This section finds the biaxial strain in the (001) plane at which the strain normal to the plane of PbTiO3 (Amm2) comes to 0.8 %, within 0.1 %, using calculations with PBE in Quantum ESPRESSO 7.5. Calculations are available only at -2, -1, +1 and +2 %.

At -2 %, the first calculation gives 1.6 %.

The value found up to this point is too high. A crystal that is stretched in a plane usually gets thinner across it, so the search moves to +1 %, where the result is -0.6 %.

A straight line through the last two runs reaches the target at about -0.9 %. The nearest available setting is -1 %, which gives 0.8 %.

The result is within the tolerance, and with that the search is complete after three runs.